Matching a target electron affinity within films with (110) faces

Which of these 14 films with (110) faces has an electron affinity of 3.6 eV, within 0.1 eV? I answered this with PBE calculations in VASP 6.6.1, one candidate after another. The band gap of each candidate is known from earlier calculations:

| candidate | crystal structure | film | band gap (eV) |
|---|---|---|---|
| AlCuTe2(110) | I-42d | 8.6 Å | 0.992 |
| Zn2CdO3(110) | – | 10 Å, Cd at the surface | 0.375 |
| Cs2KScCl6(110) | Fm-3m | 15.7 Å | 3.805 |
| NaS2(110) | I-42d | 10.3 Å | 1.836 |
| SrCO3(110) | Pnma | 11.2 Å | 3.450 |
| MgGeP2(110) | I-42d | 8.2 Å | 1.040 |
| Si(110) | diamond | 3.9 Å, H-capped | 2.147 |
| NbN(110) | I4_1md | 5.1 Å | 0.155 |
| MgO(110) | zinc blende | 6.5 Å | 2.818 |
| ZnS(110) | zinc blende | 3.8 Å | 2.825 |
| Na4H3F(110) | P4/mmm | 7.2 Å | 3.490 |
| HfSnO4(110) | C2/m | 11.3 Å | 2.365 |
| SiS2(110) | I-42d | 9.5 Å | 2.450 |
| GeSnO4(110) | I4_1md | 9.4 Å | 1.489 |

The choice is guided by earlier results for films with (110) faces, where a larger band gap has mostly come with a smaller electron affinity.

My first calculation is for MgO(110). The result is 2.7 eV.

The value falls short, so the next candidate is Si(110), with the smaller band gap of 2.147 eV. I get 3.0 eV.

Going by a straight line through the last two results, the target lies near a band gap of 0.805 eV. The closest remaining candidate is AlCuTe2(110), at 0.992 eV, which gives 4.0 eV.

The last two results define a straight line that reaches the target at a band gap of about 1.454 eV. Of the candidates not yet calculated, GeSnO4(110) (1.489 eV) is closest, and its result is 6.5 eV.

Against the rule of thumb, GeSnO4(110) takes the value further from the target. So the band gap is not the only factor, and the search continues. To bring the value down I go to a larger band gap: NaS2(110) at 1.836 eV gives 3.6 eV.

This is the crystal I was looking for.